The task is to pick out, among 9 crystals of three elements, one with a longitudinal speed of sound of 3.33 km/s, within 0.30 km/s. Each candidate is calculated in turn with PET-MAD-S 1.6 in UPET.

The table below gathers the mean nearest-neighbour distance of each candidate, taken from earlier calculations.

| candidate | mean nearest-neighbour distance (Å) |
|---|---|
| TaNb5P6 (Cm) | 2.5386 |
| HfNbGe4 (F222) | 2.6732 |
| Ta3VB4 (Cm) | 2.1060 |
| KHBr2 (I4/mcm) | 2.1307 |
| Ag9AuBi2 (Cmmm) | 2.9323 |
| Nb2Mo3N5 (P-6m2) | 2.1956 |
| Si2CN (R-3m) | 2.0383 |
| ScAlN2 (R-3m) | 2.1059 |
| Zr4Nb3N7 (C2/m) | 2.2172 |

In earlier calculations on crystals of three elements, a larger mean nearest-neighbour distance has mostly been accompanied by a lower longitudinal speed of sound, which gives the search a sensible direction.

1. To start with, Nb2Mo3N5 is calculated and gives 7.10 km/s.
2. Since the value is above the target, the search moves to a crystal with a larger mean nearest-neighbour distance, namely HfNbGe4 (2.6732 Å), which gives 5.16 km/s.
3. Being too high, the result points towards a larger mean nearest-neighbour distance, so Ag9AuBi2 is tried next. Its mean nearest-neighbour distance is 2.9323 Å, and it yields 3.15 km/s.

This result is close enough to the target of 3.33 km/s, which makes this crystal the one sought.